Search for the thickness of a film with (0001) faces that gives Sc3Cd (P6_3/mmc) the wanted density of states near the Fermi level

For Sc3Cd (P6_3/mmc), the thickness of a film with (0001) faces was sought at which the calculated density of states near the Fermi level equals 1.845 states/eV per atom within 0.020 states/eV per atom. All runs used PBEsol in FLEUR. Structural relaxation had been carried out separately with PBE, prior to the calculations reported here. Only the settings 7.8, 10.4, 13 and 15.6 Å were accessible in the calculations.

Starting at 15.6 Å, the calculation yields 1.712 states/eV per atom.

At the outermost setting the value already fell short of the target, which leaves settings on one side only. Of these, 10.4 Å is run next, with a result of 1.857 states/eV per atom.

That is close enough to 1.845 states/eV per atom, and the search concludes after two runs.